Among 16 films with (100) faces, I search for a band gap of 2.80 eV within 0.20 eV, using r2SCAN+D3(BJ)-ATM in the unnamed plane-wave code for one candidate after another.

Earlier calculations provide the mean nearest-neighbour distance for each candidate, as follows.

```
candidate	crystal structure	film	mean nearest-neighbour distance (Å)
In2AgAsSe2(100)	I-4m2	6.4 Å	2.594
SrCl2(100)	Pnnm	9.9 Å	2.841
Li2MgZrO4(100)	I-4m2	10.5 Å	2.056
HfO2(100)	P4_2/nmc	9.0 Å	2.050
Al2O3(100)	C2/m	17.4 Å	1.781
CsCSN(100)	Pnma	12.3 Å	1.786
SrCu2S2(100)	I4/mmm	11.2 Å	2.396
ZnAlNO(100)	Pca2_1	11.0 Å	1.826
ZrPd7As2(100)	I4/mmm	4.0 Å	2.520
SrTiO3(100)	I4/mcm	5.6 Å	1.959
Mg4Zn3O7(100)	C2/m	9.5 Å	2.027
MgGeN2(100)	Pna2_1	8.3 Å	1.843
Ga2InAs3(100)	Imm2	6.1 Å	2.466
AlCu8(100)	I4/mmm	7.6 Å	2.470
TiGe2(100)	Fddd	6.2 Å	2.534
BiVO4(100)	I4_1/amd	11.0 Å	1.804
```

I chose candidates with this in mind: among films with (100) faces, earlier results show that the band gap is mostly smaller where the mean nearest-neighbour distance is larger.

My first calculation is for MgGeN2(100) and gives 1.73 eV.

That is too low, so I take a crystal with a smaller mean nearest-neighbour distance next: Al2O3(100), with 1.781 Å. It gives 5.27 eV.

Too high, so next comes ZnAlNO(100) with a larger mean nearest-neighbour distance of 1.826 Å, giving 2.18 eV.

Since the value is below the target, I choose CsCSN(100), whose mean nearest-neighbour distance is smaller at 1.786 Å. Its result is 4.88 eV.

The result is too high. I move to a larger mean nearest-neighbour distance and try BiVO4(100) (1.804 Å), which gives 2.75 eV.

This is the crystal I was looking for.